Finding among crystals of space group P4/mmm a crystal with a given mean nearest-neighbour distance

This search looks among 10 crystals of space group P4/mmm for one whose mean nearest-neighbour distance equals 3.568 Å, within 0.060 Å. Candidates are calculated one after the other with MACE-MPA-0 in MACE 0.3.16.

Each candidate's mean atomic mass is already known. The table below lists these values.

| candidate | mean atomic mass (u) |
|---|---|
| Ca2TaBiO6 | 56.61 |
| ZrTaPb2O6 | 78.26 |
| CsBaI2Cl | 111.90 |
| HfTi2PbO6 | 57.74 |
| BaSr2Ti3O9 | 40.01 |
| TiAlCu2 | 50.49 |
| Sc2AlRuO6 | 31.40 |
| BaCaMg2O4 | 36.25 |
| NaTlI2 | 120.29 |
| Ag6AuPd | 118.83 |

Among crystals of space group P4/mmm, a higher mean atomic mass has mostly gone with a larger mean nearest-neighbour distance in earlier results. This trend guides the choice of candidates.

Starting with BaSr2Ti3O9, the calculated mean nearest-neighbour distance is 2.139 Å. To bring the value up, the next candidate should have a higher mean atomic mass. The choice is NaTlI2, at 120.29 u, which gives 3.598 Å. This value matches 3.568 Å within the tolerance, so this crystal is the one that was looked for.